I want to know at which pressure the band gap of ZrSiC2 (Cm) comes to 0.28 eV, within 0.01 eV. To find out, I run PBE calculations in GPAW. The settings at which I am able to carry out runs are 0, 1.5, 3 and 6 GPa.

My first run is at 1.5 GPa. The result is 0.31 eV. The value so far is too high, but I do not yet know which way to go. A second run at 0 GPa gives 0.34 eV. The linear estimate from the last two runs puts the target at about 3.0 GPa. The nearest setting I can use is 3 GPa, and there I get 0.29 eV. With 0.29 eV at 3 GPa, the target of 0.28 eV is met after three runs.